Among 10 crystals that contain gallium, I looked for one with a c-axis lattice thermal conductivity at 300 K of 17 W/(m K) to within 1 W/(m K), running PET-OMAD-S in UPET 0.3.1 on one candidate after the other. For each candidate, the transverse speed of sound from earlier calculations is as follows.

```
candidate   structure  transverse speed of sound (km/s)
AlGa4Sb5        I-4m2                             2.245
AlGa2P3         I-4m2                             3.517
AlGa2N3         I-4m2                             4.463
GaAlP2          I-42d                             3.672
GaAlAs2          P3m1                             2.818
GaAlN2           R-3m                             5.227
AlGa2As3        I-4m2                             2.781
Ga2InP3         I-4m2                             2.880
AlGa3InSb5        R3m                             2.148
AlGa2Sb3        I-4m2                             2.308
```

Among crystals that contain gallium, a higher transverse speed of sound has mostly gone with a higher c-axis lattice thermal conductivity at 300 K in earlier results, so the next candidate is chosen accordingly. First up is AlGa3InSb5. Its c-axis lattice thermal conductivity at 300 K comes out at 8 W/(m K). Since the value falls short, a candidate with a higher transverse speed of sound comes next. That is AlGa2As3 (2.781 km/s), which gives 23 W/(m K). Linearly, the last two results point to a transverse speed of sound near 2.528 km/s. The next candidate is AlGa2Sb3, whose transverse speed of sound of 2.308 km/s is nearest, and it gives 24 W/(m K). AlGa2Sb3 broke the rule of thumb and moved the result away from the target, so more than the transverse speed of sound is involved. The search continues. To bring the value down, the next candidate has a lower transverse speed of sound: AlGa4Sb5 (2.245 km/s). The result is 18 W/(m K). With this result inside the tolerance, the search is complete after four runs.